On the pressure required for a given maximum atomic spin moment in CrWCN (I-4m2)

Using VASP 6.6.1 and PBEsol, a series of runs was performed on CrWCN (I-4m2) to locate the pressure at which its maximum atomic spin moment equals 1.96 μB within 0.01 μB. Only the following settings can be computed: 0, 2, 4 and 6 GPa.

Starting at 0 GPa, the calculation returns 1.99 μB.
With the first run at the outermost setting and its value too high, only settings on the opposite side are left to consider. The next run, at 4 GPa, gives 1.92 μB.
A linear estimate from the last two results places the target near 1.7 GPa, so the next run is made at 2 GPa, yielding 1.96 μB.
This value meets the target within the tolerance, and the search is therefore complete.

All of the runs discussed so far are collected in the table below, in chronological order.

```
pressure (GPa),max. spin moment of an atom (μB)
0,1.99
4,1.92
2,1.96
```